A screen of crystals that contain aluminium by bulk modulus

Our aim was to find a candidate among 12 crystals that contain aluminium with a bulk modulus within 6 GPa of 152 GPa. The calculations were done one crystal at a time in MACE with MACE-MPA-0+D3(BJ).

From earlier calculations we already know the formation energy for every candidate. These values are shown here:

```
candidate        structure  formation energy (eV/atom)
Al4Ga2In2Te3Se5         Pm                     -0.4778
Al2GaIn2As5             Cm                     -0.2899
AlGa4InSb6              Cm                     -0.0943
ScAlIn2O6            P-6m2                     -2.6005
GaAlAs2             Pmn2_1                     -0.3736
Li3AlGa2O6            C2/m                     -2.4645
YAlGa2N4              Cmm2                     -0.9715
BaTiAl2O6           P4/mmm                     -2.7622
YAlGa2O6                R3                     -2.7313
AlGaIn2Sb3As          Pmm2                     -0.1057
Sc2AlInN4             Pmmm                     -1.2825
AlGa2InO6               R3                     -2.2742
```

Among crystals that contain aluminium, earlier results show that a lower bulk modulus is mostly found where the formation energy is higher. This guided our choice. The first candidate is Al4Ga2In2Te3Se5, and its bulk modulus comes out as 27 GPa. The result is too low. ScAlIn2O6, with a formation energy of -2.6005 eV/atom, is a candidate with a lower formation energy, and it gives 165 GPa. Following a straight line through the last two points, the target should be at a formation energy of roughly -2.4005 eV/atom. Li3AlGa2O6 (-2.4645 eV/atom) is the closest remaining candidate, and it gives 156 GPa. This crystal fits the target of 152 GPa, and the search ends after three runs.